For CsPbBr3 (cubic perovskite), runs with PBE in FLEUR MaX-R8.1 were used to locate the share of Br replaced by Cl that gives a band gap of 1.60 eV ± 0.06 eV. Prior to these calculations, all structures had been relaxed using LDA. Calculations are available only at the following settings: 0, 33.3, 66.7 and 100 %.

The search begins at 33.3 %, where the result is 1.38 eV. This is below the target. Since one run does not show which direction to take, a second run is made at 66.7 %, giving 1.43 eV. Continuing in the same direction, the calculation at 100 % gives 1.75 eV. The closest result, 1.75 eV, was obtained with 100 %, but it is not within the tolerance. Neither is the result of the neighbouring setting. The two settings, 66.7 % and 100 %, give values on either side of 1.60 eV, and a linear estimate places the target at approximately 84 %.